I looked for a linear thermal expansion coefficient at 300 K of 13.51 ×10⁻⁶/K, within 0.40 ×10⁻⁶/K, among 9 crystals of space group P4/nmm that contain antimony. Each candidate was calculated in turn, using PBEsol in VASP.

The table lists the formation energy of every candidate. These values come from earlier calculations.

| candidate | formation energy (eV/atom) |
|---|---|
| YAgSb2 | -0.6770 |
| KZnSb | -0.3440 |
| NaMgSb | -0.5064 |
| LaAuSb2 | -0.8081 |
| KCdSb | -0.3903 |
| LiBeSb | -0.2193 |
| Cu2Sb | -0.0041 |
| LaAgSb2 | -0.7774 |
| KMgSb | -0.5898 |

Earlier results for crystals of space group P4/nmm that contain antimony show that those with a higher formation energy mostly have a larger linear thermal expansion coefficient at 300 K. I used that to pick the next candidate.

The first candidate was Cu2Sb. Its linear thermal expansion coefficient at 300 K came out at 17.52 ×10⁻⁶/K.

The value was too high, so the next candidate needed a lower formation energy. LiBeSb has -0.2193 eV/atom. Its result was 22.30 ×10⁻⁶/K.

LiBeSb went the wrong way, despite the rule of thumb. Formation energy clearly isn't the whole story. The search continued. With the value too high, the next choice is LaAgSb2, whose formation energy of -0.7774 eV/atom is lower. The calculation gives 13.66 ×10⁻⁶/K.

This one fits, so I stopped here.